Among 12 crystals that contain indium, which one has a bulk modulus of 138.3 GPa, within 4.0 GPa? I find out with PBE calculations in VASP, one crystal at a time. For each candidate, the formation energy is known from earlier work, and I collect the values in the following table.

| candidate | structure | formation energy (eV/atom) |
|---|---|---|
| Ga2InSb3 | P6_3mc | -0.1160 |
| Zr3InN4 | Pm-3m | -1.1246 |
| In6Sb3AsP2 | P31m | -0.1254 |
| AlInAs2 | P3m1 | -0.3300 |
| AlIn2SbAs2 | Imm2 | -0.2220 |
| Ga5InP6 | Cm | -0.3677 |
| ScInSiGeO7 | P1 | -2.3896 |
| GaIn2SbAs2 | P-3m1 | -0.0054 |
| AlInCu2O4 | P2/m | -1.5468 |
| Ga2InAsP2 | Imm2 | -0.3164 |
| Sc2InCuO4 | P-6m2 | -2.4174 |
| In2AsP | P3m1 | -0.2233 |

In earlier results for crystals that contain indium, the formation energy and the bulk modulus mostly move in opposite directions: a higher formation energy usually means a lower bulk modulus. I let this guide the search.

The first candidate is Ga5InP6, and its bulk modulus comes out as 72.6 GPa. This is too low, so I take a crystal with a lower formation energy next: AlInCu2O4, whose formation energy is -1.5468 eV/atom. It gives 141.1 GPa. So this crystal is the one I wanted, and I stop here.